### Candidates among point defects in crystals that contain sulfur for a required change in volume per atom

Among 14 point defects in crystals that contain sulfur, a crystal with a change in volume per atom of 14.016 % (tolerance 0.200 %) is sought. Candidates are calculated one after the other with PET-OMat-S+D3(BJ) using UPET 0.3.1.

The distance to the site's neighbours of each candidate is known from earlier calculations and is listed in the following table.

| candidate | crystal structure | defect | mean distance to neighbours (Å) |
|---|---|---|---|
| HfS2 | CdI2 type | Gd-doped, cell of 27 atoms | 2.689 |
| In2SeS | P-6m2 | Cl-doped, cell of 32 atoms | 2.711 |
| Mo4Se3S5 | P3m1 | W-doped, cell of 36 atoms | 2.462 |
| SnSeS | P2/m | P-doped, cell of 24 atoms | 2.598 |
| Ga2S3 | Cc | Pb-doped, cell of 30 atoms | 2.710 |
| W4SeS7 | P3m1 | Fe-doped, cell of 48 atoms | 2.323 |
| MoSeS | Pm | Sb-doped, cell of 24 atoms | 2.748 |
| AlPS4 | I222 | 25% I | 2.839 |
| Ga4TeSe2S | P3m1 | Zn-doped, cell of 32 atoms | 2.448 |
| Sn4SeS7 | P3m1 | P-doped, cell of 36 atoms | 2.604 |
| Ga2SeS | P3m1 | Br-doped, cell of 32 atoms | 2.616 |
| CuInS2 | I-42d | Co-doped, cell of 32 atoms | 2.258 |
| WSeS | P-6m2 | Cr-doped, cell of 36 atoms | 2.442 |
| W3MoSe6S2 | P3m1 | Cl-doped, cell of 36 atoms | 2.505 |

For point defects in crystals that contain sulfur, a larger change in volume per atom has mostly been found together with a larger distance to the site's neighbours in earlier results, and candidates are chosen on this basis.

1. The first crystal calculated is P-doped SnSeS, with a change in volume per atom of −3.198 %.
2. Too low a value calls for a larger distance to the site's neighbours, and AlPS4 with 25% I, with 2.839 Å, is calculated next, yielding 13.902 %.

The target, 14.016 %, is met by this crystal, which is therefore the one sought.